At which pressure does the lattice parameter b of HfSi4GeO12 (C2) reach 4.617 Å, within 0.008 Å? We answer this with PBEsol calculations in GPAW 26.7.0. Only the settings 0, 3, 6 and 9 GPa are available for runs.

The first run, at 3 GPa, gives 4.719 Å.

So far the result is too high. We know that pressure usually shortens the lattice parameters. This points to 9 GPa as the next setting, which gives 4.615 Å.

The value is close enough to the target, so the search ends after two runs.